The aim is to find which of 16 crystals of space group R-3m has a band gap of 1.26 eV, within 0.20 eV. The band gap is calculated for one candidate at a time with r2SCAN+D4 in VASP 6.6.1. The structures used here had been relaxed previously with a separate method, PBE+D3(BJ).

Known values of the mean atomic mass for all candidates are given in the table.

```
candidate  mean atomic mass (u)
Bi2S3                       103
Bi2SeO2                     106
Bi2Te3                      160
CdBr2                        91
Bi2Se3                      131
MgAl2S4                      30
Sb2S3                        68
Bi2TeSe2                    141
Bi2SO2                       96
MgCl2                        32
CdCl2                        61
GaS                          51
Sb2TeSe2                    106
Sb2Te3                      125
MgIn2Se4                     81
Sb2Se3                       96
```

Among crystals of space group R-3m, earlier calculations indicate that those with a higher mean atomic mass generally have a smaller band gap, and the selection was made on this basis.

The search begins with Bi2Se3, which gives 0.43 eV. Since the result is too low, Bi2SeO2 is chosen next for its lower mean atomic mass of 106 u. Its calculated value is 1.36 eV. As the result lies within the tolerance, the search ended with this crystal.